At what pressure does the mean nearest-neighbour distance of YNi (Pnma) come to 2.6519 Å, within 0.0020 Å? I answered this with PBEsol calculations in SIESTA 5.4.2. Only a fixed set of settings was available for the calculations, namely 0, 2.5, 5 and 10 GPa, so the answer has to be one of these.

Starting at 5 GPa gives a value of 2.6319 Å. It is known that pressure usually brings the atoms closer together. As the result up to this point was too low, this pointed towards 0 GPa, which gave 2.6516 Å. This is close enough to 2.6519 Å to meet the tolerance, and so the search ended.